# Finding the biaxial strain in the (11-20) plane that gives GeTe (R3m) a chosen strain normal to the plane

To find the biaxial strain in the (11-20) plane for which the strain normal to the plane of GeTe (R3m) is -0.751 % (within 0.070 %), I ran a series of PBEsol calculations in CP2K 2026.2. Only -1.6, -0.8, +0.8 and +1.6 % can be used as settings.

I started at -0.8 %, which gives 0.376 %.

I found the value to be too high. As a crystal that is stretched in a plane usually gets thinner across it, the next setting to try was +1.6 %, and it gave -0.709 %.

That is close enough to the target of -0.751 %, and no further runs were needed.